This section determines the biaxial strain in the (0001) plane at which the volume per atom of AlInAsP (R3m) reaches 24.4 Å³, within 0.1 Å³. The answer is obtained from PBEsol calculations in Quantum ESPRESSO. The available runs are restricted to the settings 0, +1, +2 and +3 %.

At 0 %, the first run yields 24.1 Å³.

As the current value is too low and stretching a crystal usually gives it more volume, the search moves to +2 %. The result there is 24.8 Å³.

Drawing a straight line through the two most recent results gives about +0.9 % for the target. The run at +1 %, the nearest available setting, gives 24.4 Å³.

This lies within the tolerance, and the search is complete after three runs.